The question here is at which pressure the volume per atom of TiNbPb2O6 (P4/mmm) reaches 12.727 Å³, to within 0.060 Å³. We answer it with PBE calculations in Quantum ESPRESSO. The calculations can only be run at the following settings: 0, 5, 10, 15 and 20 GPa.

The first run, at 0 GPa, gives 13.083 Å³.
The result so far is too high. Since pressure lowers the volume per atom, the next setting should lie on the side that corrects this, so we ran 5 GPa, which gave 12.729 Å³.
This result meets the target within the tolerance, so we stopped the search at this point.